The task is to pick out, from 11 films with (010) faces, one that has a net spin moment per atom of 2.9 μB within 0.1 μB. We calculate the net spin moment per atom for a single candidate at a time with r2SCAN, run in the unnamed code. The geometry of each crystal was taken from a previous relaxation, which used PBEsol as its method.

We can draw on earlier calculations here, since they give the density of states near the Fermi level of every candidate. The table that follows summarizes them.

| candidate | crystal structure | film | DOS within 0.2 eV of the Fermi level (states/eV per atom) |
|---|---|---|---|
| ZrVSe4(010) | Pc | 12.6 Å | 0.4 |
| FeNiB2(010) | – | 7 Å, Fe at the surface | 0.4 |
| Ti2Ru2SeO7(010) | – | 13 Å, Se at the surface | 0.4 |
| TiVO4(010) | Pc | 13.7 Å | 0.2 |
| MnFeP2(010) | Pmn2_1 | 15.5 Å | 0.5 |
| CrW2MoN4(010) | Cm | 7.1 Å | 0.4 |
| Mn3As2(010) | C2/m | 3.5 Å | 0.7 |
| Mn2Fe2Co(010) | Cm | 4.8 Å | 0.8 |
| CoNiB(010) | Ima2 | 9.8 Å | 0.6 |
| Mn2CrFeAs4(010) | – | 12 Å, Fe at the surface | 0.6 |
| Ti3CrCN3(010) | Cm | 4.5 Å | 0.4 |

For films with (010) faces, earlier results suggest that a higher density of states near the Fermi level usually goes together with a larger net spin moment per atom. This gives us a useful hint about which candidate to try next.

1. Our first choice is Ti2Ru2SeO7(010). Its net spin moment per atom turns out to be 0.3 μB.
2. The result is too low. Following our rule, we turn to Mn2Fe2Co(010), which has a higher density of states near the Fermi level of 0.8 states/eV per atom, and obtain 2.9 μB.

This crystal therefore meets the target of 2.9 μB within the tolerance, and the search stops after two runs.